### Screening crystals of space group Imm2 by mean nearest-neighbour distance

We searched 16 crystals of space group Imm2 for one with a mean nearest-neighbour distance of 2.6675 Å, within 0.0400 Å, computing the mean nearest-neighbour distance of each candidate in turn with r2SCAN in VASP 6.6.1. The candidates and their known mean atomic mass are as follows.

```
candidate	mean atomic mass (u)
Ga3SbP2	65.5
Hf2Nb3C2N3	70.2
Al4Cu4Se7S	59.2
Mg2CdSe2S	58.5
Hf2SeS	117.0
Mg2Cu3O5	31.9
CdHg4Te5	155.3
Cd4HgTe5	128.8
GaIn2SbN2	74.9
B3PN2	15.2
Sc8Te3Se5	71.1
SrTiGa2Pt2	110.8
Zr3HfNbN5	61.5
AlIn2Sb3	103.7
Hf3MoN4	85.9
Zn2BeTeS2	55.2
```

Earlier results for crystals of space group Imm2 show that those with a higher mean atomic mass mostly have a larger mean nearest-neighbour distance, which guides the choice among these candidates. For CdHg4Te5, the first candidate, the mean nearest-neighbour distance is 2.8435 Å. Since the result is too high, we chose Cd4HgTe5, whose mean atomic mass is lower at 128.8 u, and obtained 2.8399 Å. The value is above the target, and the next candidate therefore has a lower mean atomic mass. For SrTiGa2Pt2, with 110.8 u, the result is 2.6598 Å. The result falls within the tolerance, so this is the crystal the search was looking for.